This section asks which share of Fe replaced by Cu gives MnFeCoNi (P4mm) a maximum atomic spin moment of 3.257 μB, within 0.030 μB. Each run is a PBE calculation in VASP. Runs are only possible at the following settings: 0, 25, 50, 75 and 100 %.

A first calculation at 75 % yields 2.930 μB. That falls short of the target, but with one point we cannot say which way to move. A run at 50 % gives 3.178 μB. That moved toward the target without reaching it, so the next run goes further, to 0 %, and gives 3.314 μB. A linear estimate through the two most recent results points to about 21 %. At 25 %, the nearest setting available, we get 3.303 μB. Between 25 % and 50 %, which sit next to each other among the available settings, the result crosses the target of 3.257 μB. Neither one falls within the tolerance, though, so the search stops without a match. 25 % comes closest with 3.303 μB, and a straight line between the two would hit the target near 34 %.